Target: lattice parameter a of SrZn2Ge2 (I4/mmm) equal to 4.3653 Å ± 0.0020 Å, varying the pressure. Method: r2SCAN, run in VASP. The set of permitted settings is restricted to 0, 0.5, 1 and 1.5 GPa.

The first run, at 1.5 GPa, gives 4.3542 Å. Present result: too low. Relevant relation: pressure usually shortens the lattice parameters. Next setting: 1 GPa. Result at 1 GPa: 4.3644 Å. The result lies within the tolerance, so the search ends here.